Which of 10 crystals of space group P-4m2 that contain copper has a mean nearest-neighbour distance of 2.59 Å, within 0.03 Å? The candidates were calculated one at a time with PBEsol in VASP 6.6.1 to answer this. The mean atomic mass, already known for each candidate, is listed in the following table.

| candidate | mean atomic mass (u) |
|---|---|
| KCuMoN2 | 45.32 |
| CuAgBr2 | 82.81 |
| Ga3CuAs2Te2 | 84.72 |
| In2Cu2SnSb | 99.53 |
| CdCuO2 | 51.99 |
| Cu2BrN | 55.25 |
| NaMgCuTe2 | 73.21 |
| Ti2CuSb3 | 87.43 |
| MgCu2Se2 | 61.87 |
| ZnCuO2 | 40.23 |

For crystals of space group P-4m2 that contain copper, previous results indicate that the mean nearest-neighbour distance is mostly larger when the mean atomic mass is higher, and the search made use of this.

KCuMoN2 is taken first, and its mean nearest-neighbour distance comes to 2.19 Å. Since the result lies below the target, the next candidate has a higher mean atomic mass. It is NaMgCuTe2, at 73.21 u, and it gives 2.81 Å. Drawing a straight line through the last two points gives a mean atomic mass of roughly 63.31 u for the target, and the nearest remaining candidate, MgCu2Se2 (61.87 u), yields 2.50 Å. Taken together, the results so far and the rule guiding the search place the sought crystal at a mean atomic mass between 61.87 u and 73.21 u. None of the untried candidates falls in that interval, so the search ends here without a match. The nearest result was that of MgCu2Se2, at 2.50 Å.